# The hunt for a set surface energy among films that contain gallium

Calculations with PET-OMat-S+D3(BJ) in UPET 0.3.1 are made one candidate at a time, to find which of 12 films that contain gallium has a surface energy of 0.602 J/m², within 0.040 J/m². As a starting point, here is the mean nearest-neighbour distance of each candidate from earlier calculations.

| candidate | crystal structure | film | mean nearest-neighbour distance (Å) |
|---|---|---|---|
| GaInN2(11-20) | R3m | 8.5 Å | 1.9690 |
| Al2Ga3Sb5(11-20) | R3m | 4.3 Å | 2.6328 |
| AlGaO3(11-20) | R3c | 7.4 Å | 1.8530 |
| GaP(110) | zinc blende | 3.8 Å | 2.3087 |
| Ga2AsP(001) | C2/m | 13.4 Å | 2.3971 |
| Al2Ga3P5(11-20) | R3m | 3.9 Å | 2.3057 |
| AlGaIn3As5(010) | Cm | 6.3 Å | 2.5269 |
| Y2AlGaN4(010) | Cm | 7.0 Å | 1.9593 |
| GaInP2(100) | Pmn2_1 | 6.0 Å | 2.3963 |
| Al2GaAsP2(11-20) | P3m1 | 7.9 Å | 2.3537 |
| AlGaIn3As3N2(010) | Cm | 3.9 Å | 2.1228 |
| AlGaS3(001) | C2/m | 20.6 Å | 2.2768 |

Guided by earlier results for films that contain gallium, the search relies on the finding that those with a larger mean nearest-neighbour distance mostly show a lower surface energy. Starting with AlGaIn3As5(010), the calculation gives 0.749 J/m². Too high, then. Next is Al2Ga3Sb5(11-20), whose mean nearest-neighbour distance of 2.6328 Å is larger, and it yields 0.614 J/m². This is the crystal the search was looking for, found after two runs.